Searching among crystals of space group R3m for a chosen maximum zone-centre phonon frequency without LO shift

The task is to pick out, from 13 crystals of space group R3m, one that has a maximum zone-centre phonon frequency without LO shift of 331.51 cm⁻¹ within 20.00 cm⁻¹. We calculate the maximum zone-centre phonon frequency without LO shift for a single candidate at a time with PET-MAD-S 1.6, run in UPET.

The table below gives the mean atomic mass of each candidate, a value we already know before the search begins.

| candidate | mean atomic mass (u) |
|---|---|
| Si3Ge5Pb2 | 86 |
| Si3Ge7 | 59 |
| CaSnNCl | 52 |
| Al5Ga2As5P2 | 51 |
| Ga7Sb6As | 92 |
| GaIn4Sb2P3 | 87 |
| Al2Ga3SbAs4 | 68 |
| Si9GeSn6 | 65 |
| NaSbTeSe | 88 |
| TiNbSiC | 45 |
| Pt4Te3SeS4 | 114 |
| VInC2 | 47 |
| Cu2PBr | 59 |

Earlier results for crystals of space group R3m show that those with a higher mean atomic mass mostly have a lower maximum zone-centre phonon frequency without LO shift, and we can use this to guide our choice. To get started, we calculate VInC2 and obtain 799.53 cm⁻¹. Since the result is too high, the next candidate should have a higher mean atomic mass. Pt4Te3SeS4, at 114 u, gives 314.91 cm⁻¹. That is close enough to 331.51 cm⁻¹, which makes this crystal the one we wanted. We needed two runs to find it.